The question here is which of 14 crystals that contain tantalum has a transverse speed of sound of 3.30 km/s, to within 0.08 km/s. We calculate the transverse speed of sound for one candidate at a time with PET-OMAD-S in UPET.

From previous calculations, the mean nearest-neighbour distance of each candidate is as follows.

```
candidate,mean nearest-neighbour distance (Å)
TaNb2P3 (P-3m1),2.494
TaAl2PO8 (P2),1.780
Ta12Si2GeSn (Fm-3),2.623
Ta2NbB6 (R-3m),1.996
TaW2Si6 (Fmmm),2.620
TiTaAl2 (Pmmm),2.783
TaW3 (Cmmm),2.730
TaNb5As6 (P-6m2),2.610
TaCuRu2 (Heusler),2.626
Ta2Al5Pt (P4/mmm),2.713
Ta2Nb3WC6 (C2/m),2.198
TiTaCu2 (Pmmm),2.670
Ta2CS (R-3m),2.286
TaV2B6 (R-3m),1.930
```

In earlier work on crystals that contain tantalum, the transverse speed of sound has generally been lower where the mean nearest-neighbour distance is larger, so we pick candidates with that in mind.

A first calculation, for TaW3, yields a transverse speed of sound of 2.28 km/s.

Too low, then, so we look for a smaller mean nearest-neighbour distance and pick Ta2CS (2.286 Å). The result is 2.33 km/s.

The result is too low. Choosing a smaller mean nearest-neighbour distance, we take TaV2B6, whose mean nearest-neighbour distance is 1.930 Å, and get 5.23 km/s.

The linear estimate from the last two results is a mean nearest-neighbour distance of about 2.167 Å. The closest remaining candidate is Ta2Nb3WC6, at 2.198 Å, which gives 3.43 km/s.

Outcome: no match. The mean nearest-neighbour distance being sought should lie between 2.198 Å and 2.286 Å, judging by the results and the rule behind the search, yet no untried candidate has a mean nearest-neighbour distance in that interval. The best we managed was 3.43 km/s, for Ta2Nb3WC6.